Reaching a set in-plane stress in CuH (wurtzite) by adjusting the biaxial strain in the (0001) plane

For CuH (wurtzite), the biaxial strain in the (0001) plane is varied until the in-plane stress reaches -4.1 GPa within 0.4 GPa. Each run is a PBEsol calculation in GPAW 26.7.0. Results are available for -2.4, -1.2, +1.2 and +2.4 %, and nowhere in between.

A first calculation at +1.2 % yields 1.7 GPa. So far the result is too high, and more stretching needs more tensile stress. This points to -1.2 % as the next setting. It gives -1.8 GPa. By a linear estimate from the last two runs, the target lies at about -2.8 %. Running at -2.4 %, the nearest available setting, gives -3.9 GPa. Since this lies within the tolerance of the target, no further runs are needed.

For reference, the runs described above appear in the following table in the sequence in which they were performed.

```
strain (%)  in-plane stress (GPa)
1.2                           1.7
-1.2                         -1.8
-2.4                         -3.9
```